Suppose we need the density of LiNb2AlO6 (Pmm2) to be 4.85 g/cm³, to within 0.02 g/cm³. At which pressure does that happen? Calculations with PBEsol in SIESTA can tell us. You cannot pick any value you like here. Runs are possible at 0, 2, 4, 6 and 8 GPa, and at no other settings.

The first calculation, at 0 GPa, gives 4.61 g/cm³. So far the value is too low. Since pressure raises the density, the next setting should lie on the side this points to, so we try 2 GPa. It gives 4.70 g/cm³.

From the last two runs, a linear estimate puts the target at roughly 5.3 GPa. We take 6 GPa, the nearest available setting, and obtain 4.86 g/cm³. Here the result matches the target of 4.85 g/cm³ within the tolerance, and the search ends.